**The strain along [001] under uniaxial stress that gives YN (rock salt) a chosen density**

At which strain along [001] under uniaxial stress does the density of YN (rock salt) come to 6.048 g/cm³, within 0.004 g/cm³? Calculations with LDA in SIESTA 5.4.2 answer this. Only the settings -0.75, 0, +0.75 and +1.5 % are available for this search.

The first run, at 0 %, gives 6.078 g/cm³. The current value is too high. It is known that stretching a crystal usually lowers its density. This points the search to +0.75 %, and the run there gives 6.050 g/cm³. The value falls within the tolerance of the target, which ends the search.